The question is which strain along the line at right angles to a shortest lattice vector under uniaxial stress brings the band gap of ScSb3Te4Se2 (single layer) to 0.721 eV, within 0.004 eV. Each run uses PBEsol in GPAW 26.7.0. Structures were relaxed beforehand with PBE. Runs can be made at 0, +1.2, +2.4 and +4.8 % and at no other settings.

At 0 %, the result is 0.764 eV. The first run used the extreme setting and gave a value that is too high, so only settings on one side remain. The next is +1.2 %, which gives 0.743 eV. On a straight line through the last two points, the target lies at about +2.5 %. A run at the nearest setting, +2.4 %, gives 0.719 eV. The result lies within tolerance, and the search is complete after three runs.